The aim of this search is to find the pressure at which the band gap of H4CSN2 (Pmc2_1) reaches 2.887 eV, within 0.010 eV. Each run is an rVV10 calculation in VASP. Runs are available only at the following settings: 0, 1, 2 and 4 GPa.

At 2 GPa, the first calculation gives 2.983 eV. This is above the target, and a single run does not show which way to move, so a second run is made at 4 GPa. It gives 2.887 eV. The search is complete after two runs, because this value is within the tolerance.